At which share of S replaced by Se does the lattice parameter a of Bi2Sb2Te3S3 (Cm) reach 7.06 Å, within 0.01 Å? Calculations with PET-OMAD-S+D3(BJ) in UPET answer this. Each candidate setting must come from this list: 0, 16.7, 50, 83.3 and 100 %.

At 83.3 %, the calculation returns 7.15 Å.
That is too high, and one run does not show which way to go, so we try 100 %. It gives 7.16 Å.
The result moved away from the target, so we go the other way, to 50 %, which returns 7.11 Å.
The change moved the result toward the target but not all the way. A run at 16.7 % gives 7.08 Å.
The last step went the right way but not far enough, so we move on to 0 %. It gives 7.06 Å.
That meets the target of 7.06 Å within the tolerance, so no further runs are needed.

The following table collects each calculation from the text, in the sequence in which it ran.

| share replaced (%) | a (Å) |
|---|---|
| 83.3 | 7.15 |
| 100 | 7.16 |
| 50 | 7.11 |
| 16.7 | 7.08 |
| 0 | 7.06 |